At what pressure does the density of TaSbO5 (I4mm) reach 5.237 g/cm³, within 0.020 g/cm³? Calculations with SevenNet-0 in SevenNet answer this. The choice of setting is limited to 0, 3, 6 and 9 GPa.

At 0 GPa, the first result is 4.816 g/cm³.

The value so far is too low. It is known that pressure raises the density. The next setting is therefore 3 GPa. It gives 4.950 g/cm³.

By a straight line through the last two results, the target lies at about 9.4 GPa. 9 GPa is the nearest setting that can be used. It gives 5.239 g/cm³.

This lies close enough to the target of 5.237 g/cm³. The search stops after three runs.